Share of As replaced by Sb and the mean nearest-neighbour distance of Be2SiSnAs4 (I-4)

At which share of As replaced by Sb does Be2SiSnAs4 (I-4) reach a mean nearest-neighbour distance of 2.5218 Å, to within 0.0100 Å? This is settled by r2SCAN calculations run in VASP 6.6.1. Of all possible settings, only 0, 25, 50, 75 and 100 % can be used in a run.

A first run is made at 50 % and gives 2.3753 Å. The value lies below the target. Since one run cannot tell which direction helps, a second is made at 75 %, with 2.4049 Å. Going further in the same direction, to 100 %, gives 2.5191 Å, since the last step did not go far enough. Close enough to 2.5218 Å. Done after three runs.

Runs so far, in chronological order:

\begin{tabular}{lr}
\hline
share replaced (\%) & mean nearest-neighbour distance (Å) \\
\hline
50 & 2.3753 \\
75 & 2.4049 \\
100 & 2.5191 \\
\hline
\end{tabular}